The question here is which of 15 crystals that contain hafnium has a formation energy of -2.355 eV/atom, within 0.100 eV/atom. We calculate the formation energy one candidate at a time, with PBE in GPAW 26.7.0.

For reference, the candidates and their mean nearest-neighbour distances from earlier calculations are:

```
candidate                  mean nearest-neighbour distance (Å)
KHf2BiO6 (Fm-3m)                                        2.2447
HfVMn (Imma)                                            2.6492
HfMoN2 (P4/mmm)                                         2.2172
HfGeO3 (cubic perovskite)                               2.2269
ZrHfS4 (Pmmn)                                           2.5445
Hf2SN (Pmm2)                                            2.4126
HfTi3S4O4 (Cmmm)                                        2.1434
Sr2HfSnO6 (P4/m)                                        2.1918
HfNbSi4 (F222)                                          2.6016
HfV3Si4 (Pm)                                            2.4707
Hf3Si2Ge2SnO16 (Pmm2)                                   1.8905
HfTaNbC3 (P-3m1)                                        2.2541
ZrHfH4 (C2/m)                                           2.0518
MgHfO3 (P4mm)                                           2.0315
Hf8AlGa3 (P422)                                         2.8002
```

Among crystals that contain hafnium, a larger mean nearest-neighbour distance has mostly gone with a higher formation energy in earlier results, and the search uses this to choose candidates.

To begin, we calculate HfMoN2 and obtain -0.881 eV/atom. That is too high, so we move to a crystal with a smaller mean nearest-neighbour distance: Hf3Si2Ge2SnO16, at 1.8905 Å. It gives -2.412 eV/atom. The result lies within the tolerance, which makes this crystal the answer.